Among 9 crystals that contain oxygen, one with a minimum direct gap of 4.6 eV, within 0.1 eV, is sought. Calculations use r2SCAN+D3(BJ) in GPAW, one candidate per run. For guidance, the already known mean atomic mass of the candidates is tabulated below.

```
candidate            mean atomic mass (u)
PtO2 (CdI2 type)                     75.7
NbCl3O (P-42_1m)                     43.1
RbBe2BO3F2 (R32)                     22.3
NbCuSe2O7 (Cmcm)                     38.8
H2SeO4 (P2_12_12_1)                  20.7
P2O3 (Fd-3m)                         22.0
SrO (rock salt)                      51.8
Mg2H2O3 (P-3m1)                      14.1
MoO3 (Ama2)                          36.0
```

Guide for crystals that contain oxygen: a higher mean atomic mass mostly means a smaller minimum direct gap, according to earlier results. The first candidate is Mg2H2O3, with a minimum direct gap of 5.0 eV. The last value is too high. Moving to a higher mean atomic mass, the next candidate is P2O3, with 22.0 u. It gives 4.6 eV. This crystal meets the target of 4.6 eV within tolerance. The search ends after two runs.